### Target mean nearest-neighbour distance of BN (zinc blende): scan in biaxial strain in the (110) plane

For BN (zinc blende), the biaxial strain in the (110) plane is varied until the mean nearest-neighbour distance is within 0.0008 Å of 1.5662 Å. All runs use GFN1-xTB in tblite 0.8.0. No runs are provided outside the set 0, +1, +2 and +3 %.

The first run, at 0 %, gives 1.5640 Å.

+1 % is chosen next. The value so far is too low, and stretching a crystal usually moves its atoms apart. The run with +1 % gives 1.5679 Å.

No setting reaches the target. 0 % and +1 % are neighbouring settings whose results bracket 1.5662 Å, but neither lies within the tolerance. The closest is +1 %, with 1.5679 Å. Linear interpolation between the two results reaches 1.5662 Å at about +0.6 %.